Which biaxial strain in the (001) plane brings the mean nearest-neighbour distance of Nb8C3N5 (Pmmm) to 2.210 Å? We accept anything within 0.001 Å. To find out, we run PBE in VASP 6.6.1. There are runs at 0, +0.5, +1 and +1.5 %. Those are the only settings we can use.

The search begins at 0 %, which gives 2.193 Å.

Right now we are too low. From physics, stretching a crystal usually moves its atoms apart. So the next run should use +1 %. That run gives 2.206 Å.

The last two runs define a straight line. That line reaches the target around +1.31 %. So we go to +1.5 %, which gives 2.210 Å.

That is close enough to the target. The search took three runs.